The question is at which share of P replaced by As the volume per atom of AlGa2P3 (I-4m2) reaches 22.798 Å³, within 0.100 Å³. I answered it with PBEsol calculations in VASP 6.6.1. Only 0, 33.3, 50, 83.3 and 100 % are available as settings for the runs.

A first calculation at 83.3 % returns 22.309 Å³. The value is below the target. With a single point the direction is unknown, so I tried 33.3 % next, which gives 21.014 Å³. Since the result moved the wrong way, the search turns around to 100 %. The value there is 22.771 Å³. The value is acceptably close to 22.798 Å³, so no further runs are needed.